**Identification of a crystal with a specified density among crystals of space group I4_1/amd that contain cobalt**

Among 8 crystals of space group I4_1/amd that contain cobalt, a crystal with a density of 8.9 g/cm³ ± 0.2 g/cm³ is sought. Candidates are calculated one after another using VASP at the PBEsol level.

For guidance, the mean atomic mass of every candidate, known in advance, is tabulated below.

| candidate | mean atomic mass (u) |
|---|---|
| Al2CoRu | 53 |
| CoRuSi4 | 45 |
| CoPtSi4 | 61 |
| CoNiSi4 | 38 |
| Mn3GaCo4 | 59 |
| CoPdSi4 | 46 |
| Al2Co | 38 |
| FeCo | 57 |

Earlier results for crystals of space group I4_1/amd that contain cobalt show that those with a higher mean atomic mass mostly have a higher density. This is used to guide the choice of candidates.

A first calculation for CoNiSi4 gave a density of 5.0 g/cm³. To bring the value up, the next pick had a higher mean atomic mass. It was Mn3GaCo4, whose mean atomic mass was 59 u, and the result was 8.8 g/cm³. With this result inside the tolerance, the search among the crystals was concluded after two runs.